# Searching crystals that contain rubidium for a chosen band gap

Which of 14 crystals that contain rubidium has a band gap of 0.523 eV, within 0.100 eV? The band gap is calculated with r2SCAN+D3(BJ) in GPAW 26.7.0, one candidate at a time. The geometries used here were relaxed in advance with r2SCAN.

Before any calculation, the mean atomic mass of every candidate is at hand:

```
candidate       structure  mean atomic mass (u)
RbAgO              I4/mmm                  69.8
RbIn2AgBr8            P-1                  88.5
RbClO3                R3m                  33.8
CsRbCu2S4            C2/m                  59.2
Rb3Bi               Fm-3m                 116.3
Rb2KBi              F-43m                 104.8
CsRbCu2S4            Amm2                  59.2
Rb2S         antifluorite                  67.7
CsRbLiInCl6           R3m                  55.3
RbCdHCO3            P-6m2                  37.0
RbK2Bi            Heusler                  93.2
Rb2LiInCl6           R-3m                  50.5
Rb2AgSbCl6          Fm-3m                  61.3
RbCuS2               Cmcm                  53.3
```

Among crystals that contain rubidium, a higher mean atomic mass usually goes with a smaller band gap. The search uses this as a guide.

Starting with RbCuS2, we get 1.093 eV. That is too high, so the next candidate should have a higher mean atomic mass. The choice is Rb2AgSbCl6, whose mean atomic mass is 61.3 u. It gives 1.563 eV. The result for Rb2AgSbCl6 moved away from the target, against the rule of thumb. So the mean atomic mass is not all that counts. The search goes on. Since the value exceeds the target, the next candidate should have a higher mean atomic mass. This is RbAgO, at 69.8 u, which yields 1.855 eV. Against expectation, the result for RbAgO drifts away from the target. So the mean atomic mass is only part of the picture. The search carries on. To bring the result down, a candidate with a higher mean atomic mass is needed. The next calculation is for RbK2Bi, with a mean atomic mass of 93.2 u, and gives 0.782 eV. Following a straight line through the last two points leads to a mean atomic mass of about 98.8 u. Among the remaining crystals, Rb2KBi is closest, at 104.8 u. It yields 0.714 eV. That is too high, so the next candidate should have a higher mean atomic mass. The choice is Rb3Bi, whose mean atomic mass is 116.3 u. It gives 0.570 eV. That makes this crystal the answer. It took six runs to find it.